The task is to find the biaxial strain in the (001) plane at which the minimum direct gap of Si3GeO8 (C2) reaches 4.46 eV, within 0.01 eV. PBE calculations in GPAW provide the answer. The available runs cover 0, +1.5, +3 and +4.5 % and no settings in between.

Starting at 0 %, the result is 4.51 eV.

The search opens at the extreme end of the range, and the result there is too high. That leaves settings on one side only. We run +1.5 % next and obtain 4.46 eV.

This is close enough to 4.46 eV to meet the tolerance, so no further runs follow.